# The share of Sb replaced by In needed for a given density of Sn2Sb2Se5 (Cm)

The aim is to find the share of Sb replaced by In that brings the density of Sn2Sb2Se5 (Cm) to 6.044 g/cm³, to within 0.010 g/cm³. Each run is a calculation with PBEsol in VASP 6.6.1. Calculations are available only at 0, 25, 50, 75 and 100 %.

Starting at 25 %, the result is 5.928 g/cm³.

The result lies below the target. Since one run cannot show the direction, a second one is made at 50 %. It yields 5.960 g/cm³.

The last step went the right way but not far enough, so the next run is at 75 %, further on. It gives 6.042 g/cm³.

That is close enough to the target of 6.044 g/cm³, and the search stops here.